For ZrTiSe4 (P2/m), the biaxial strain in the (100) plane is varied until the density comes within 0.010 g/cm³ of 5.575 g/cm³, with each setting calculated in VASP 6.6.1 at the PBE+D3(BJ) level. Only the settings -1.5, -0.75, 0, +0.75 and +1.5 % are available for runs.

The initial setting is +1.5 %, for which the calculation gives 5.506 g/cm³. Because stretching a crystal usually lowers its density and the current value is too low, 0 % is chosen for the next run. It yields 5.630 g/cm³. A linear estimate places the target at about +0.67 %. Since +0.75 % is the nearest setting available, the next run is made there, with a result of 5.568 g/cm³. This is within the tolerance around the target of 5.575 g/cm³, and the search is ended after three runs.